# Control of the in-plane stress of AlGa4InN6 (Cm) through the biaxial strain in the (010) plane

To find the biaxial strain in the (010) plane that gives AlGa4InN6 (Cm) an in-plane stress of -3.1 GPa within 0.7 GPa, I ran a series of PET-OMat-S calculations with UPET. Only a fixed set of settings could be run, namely -2, -1, +1 and +2 %.

My first calculation was made at +1 % and gave 3.4 GPa. It is known that more stretching needs more tensile stress. Because the current value was too high, this pointed to -2 % as the next setting, and the run there gave -6.8 GPa.

A straight line through the last two runs reaches the target at about -0.9 %. The nearest available setting is -1 %, and it gave -3.4 GPa. This is within the tolerance, so the search ended there after three runs.

The runs described above are listed below in the order in which I carried them out.

```
strain (%),in-plane stress (GPa)
1,3.4
-2,-6.8
-1,-3.4
```